Calculations with VASP 6.6.1 at the PBE+D3 level are used to find the thickness of a film with (11-20) faces at which MgZnHgTe3 (P3m1) has a band gap of 1.56 eV ± 0.04 eV. Crystal structures were relaxed with PBEsol before these calculations. The data set contains runs at 4.5, 6.7, 9 and 11.2 Å and at no other settings.

Run 1: 4.5 Å, result 2.06 eV.
The search started at an end of the setting range. That run gave a value above the target, so the remaining candidates all lie on one side of it. 6.7 Å is next and gives 1.54 eV.
With 1.54 eV at 6.7 Å, the target of 1.56 eV is met after two runs.